We search 10 crystals that contain nitrogen for a density of 10.07 g/cm³, within 0.20 g/cm³. Each candidate is calculated in turn with PET-OMat-S in UPET.

We already have the mean atomic mass for every candidate, as follows.

```
candidate,structure,mean atomic mass (u)
Sc4AlGa3N8,P3m1,33.00
Nb2Cr2CN,P4mm,52.64
Sc6Al3GaIn2N12,P-1,34.09
Y3Ga4N7,C2/m,45.98
Ga4In2As5N,Cm,74.76
ScGa2N3,Immm,37.74
Zr8Al4CN3,P-3m1,55.73
GaB2N3,Imm2,22.23
TaNbVC2N,Pm,60.47
TaNb2CN2,Amm2,67.80
```

In earlier results for crystals that contain nitrogen, mean atomic mass and density mostly rise together. We pick candidates with this in mind. We start with TaNbVC2N, which gives 8.93 g/cm³. Too low. Next is TaNb2CN2, whose mean atomic mass is higher at 67.80 u. The result is 10.01 g/cm³. This meets the target of 10.07 g/cm³. The search ends here.